For MoSe2 (P6_3/mmc), the biaxial strain in the (0001) plane is sought that gives a maximum zone-centre phonon frequency without LO shift of 356.55 cm⁻¹ to within 0.80 cm⁻¹. Each setting is evaluated with PBE+D3(BJ) in VASP. Calculations are available only at -3, -1.5, 0, +1.5 and +3 %, so the question can be answered only for these settings.

The first run, at 0 %, gives 350.06 cm⁻¹. The value is too low. Since one run alone does not indicate the direction, a second calculation follows at +3 %, yielding 341.03 cm⁻¹. From a straight line through the latest two points, the target is expected at about -2.2 %. The next run therefore uses -1.5 %, the closest available setting, and yields 353.56 cm⁻¹. A straight line through the last two runs reaches the target at about -2.6 %. The nearest available setting is -3 %, which gives 356.25 cm⁻¹. At -3 %, the result of 356.25 cm⁻¹ lies within the tolerance, so the search is complete after four runs.